At which share of Sb replaced by P does the lattice parameter c of GaAlSb2 (Cm) reach 14.39 Å, within 0.08 Å? Calculations with PBEsol in VASP answer this. The available settings are limited to 0, 25, 50, 75 and 100 %.

The first run, at 25 %, gives 13.98 Å. This is too low. One run does not show which way to go, so a second run follows at 0 %. It gives 14.40 Å. This matches the target of 14.39 Å within the tolerance. The search stops here. Interpolation between the runs puts exactly 14.39 Å at about 0.6 %.